# Finding the pressure that gives KScHf2O6 (Amm2) the change in volume per atom I want

Which pressure brings the change in volume per atom of KScHf2O6 (Amm2) to -5.99 %, within 0.20 %, can be answered with PET-MAD-S 1.6 calculations in UPET, and that is what was done here. Keep in mind that the available settings are limited to 2.5, 5, 7.5 and 10 GPa.

Starting at 5 GPa, the calculation yields -3.19 %. That is higher than wanted. To find out in which direction to move, a second run was done at 2.5 GPa, with the result -1.67 %. A straight line through the last two runs reaches the target at about 9.6 GPa. The nearest available setting is 10 GPa, which gives -5.90 %. The result is within the tolerance, which ends the search after three runs.